The aim is to find, among 13 crystals of space group C2/m, one with a minimum direct gap of 3.3 eV, within a tolerance of 0.2 eV. The calculations use r2SCAN in VASP and are done one candidate at a time. The atomic positions and cell shapes were taken from a prior relaxation with PBE.

The mean atomic mass of each candidate is already known and is listed below.

```
candidate	mean atomic mass (u)
Sb4Te5Se	120.40
TiO2	26.62
Li2AlGaO4	21.82
Cd5SeS4	76.93
Ba2SnPbO6	69.66
Pb8Te7Se	164.36
Bi4AsBrO4	105.47
Y6TaNbO14	46.88
LaYN2	63.96
Lu4TiSe4O4	86.74
ScAlCu2O4	32.88
Pb5SeS4	124.32
TaAlO4	45.32
```

We rely on a trend seen in earlier results for crystals of space group C2/m. Those with a higher mean atomic mass mostly have a smaller minimum direct gap.

The search begins with Cd5SeS4, and the result is 0.4 eV. The value lies below the target. The next candidate, Li2AlGaO4, has a lower mean atomic mass of 21.82 u and yields 5.5 eV. Drawing a straight line through the last two results, we expect the target near a mean atomic mass of 45.59 u. TaAlO4, with 45.32 u, is the nearest remaining candidate and gives 4.9 eV. Since the result exceeds the target, the next choice is Ba2SnPbO6, whose mean atomic mass of 69.66 u is higher. It yields 0.6 eV. From a linear estimate based on the last two results, the target should lie at a mean atomic mass of roughly 54.38 u. We take Y6TaNbO14, whose mean atomic mass of 46.88 u is nearest, and get 3.5 eV. The search therefore ends with this crystal.